**The share of Ga replaced by Al at which GaSb (zinc blende) attains a chosen volume per atom**

Using VASP with PBE, we looked for the share of Ga replaced by Al at which GaSb (zinc blende) attains a volume per atom of 30.052 Å³, accepting results within 0.002 Å³. Runs are available at 0, 25, 50, 75 and 100 % and at no other settings.

The first run, at 0 %, gives 30.046 Å³. Because the first run was already at a limit of the range and came out too low, the remaining choices all fall on one side. 50 % was next in line and produced 30.124 Å³. The runs at 0 % and 50 % bracket the target. At 25 %, in between them, we obtain 30.052 Å³. This meets the target of 30.052 Å³ within the tolerance, which concludes the search.

The following table brings together each of these runs in the order they were made.

| share replaced (%) | volume per atom (Å³) |
|---|---|
| 0 | 30.046 |
| 50 | 30.124 |
| 25 | 30.052 |